In this protocol the mean nearest-neighbour distance of 11 crystals that contain oxygen is calculated one crystal after the other with r2SCAN0 in the unnamed plane-wave code until one of them reaches 2.44 Å within 0.02 Å.

For every candidate the mean atomic mass is known in advance, and it is given in the table below.

```
candidate	mean atomic mass (u)
SrCaTiPtO6 (I-4)	46.66
Cs2Pb2O3 (R-3m)	104.03
YVO4 (I4_1/a)	33.97
HfSiO4 (I4_1/amd)	45.10
Ca3V2O8 (C2/m)	26.93
TiSnO4 (I4_1md)	38.43
Cu4SeO (P-43m)	58.19
Ca2TiPtO6 (I4/m)	41.91
LaVO4 (I4_1/a)	42.31
Cs2Sn2O3 (R-3m)	78.75
Cu8SeO3 (F-43m)	52.94
```

For crystals that contain oxygen, earlier results indicate that a higher mean atomic mass mostly comes with a larger mean nearest-neighbour distance, so the next candidate is picked accordingly. The first candidate is HfSiO4, for which the mean nearest-neighbour distance comes out as 1.70 Å. To raise the value toward the target, a crystal with a higher mean atomic mass is chosen next: Cs2Pb2O3, at 104.03 u, which gives 2.45 Å. That agrees with the target of 2.44 Å closely enough, so this is the crystal in question, and the search stops.